# Finding a crystal with a given density of states near the Fermi level among crystals that contain iron

This record follows a search through 10 crystals that contain iron for a density of states near the Fermi level of 0.955 states/eV per atom, within 0.040 states/eV per atom. Each candidate is calculated in turn with LDA, using VASP. The table below lists the mean nearest-neighbour distance of each candidate, taken from earlier calculations.

```
candidate,structure,mean nearest-neighbour distance (Å)
FeHO2,Pmn2_1,1.35
BaLaFe2O6,Fm-3m,2.07
MnFeNi,P3m1,2.35
Fe3CoNiPd,P4mm,2.42
Fe3Co3Si2,R3m,2.37
Ti2FeS4,C2/m,2.28
FeW3,R-3m,2.65
Fe2CoNi,Pmmm,2.39
La2AlFeO6,P4/mmm,2.02
Fe3RuSn4,R3,2.58
```

We rely on a trend seen in earlier results for crystals that contain iron. Those with a larger mean nearest-neighbour distance mostly have a higher density of states near the Fermi level.

We start with FeHO2. Its density of states near the Fermi level is 0.504 states/eV per atom.

The value lies below the target. The next candidate, La2AlFeO6, has a larger mean nearest-neighbour distance of 2.02 Å and yields 0.317 states/eV per atom.

The rule of thumb fails for La2AlFeO6, whose result lies further from the target. So the mean nearest-neighbour distance is not the only thing that counts. We continue the search. Since the value falls short of the target, Fe3RuSn4 was taken next because of its larger mean nearest-neighbour distance of 2.58 Å. The result is 0.936 states/eV per atom.

So this is the crystal that was looked for, and no further candidates need to be checked.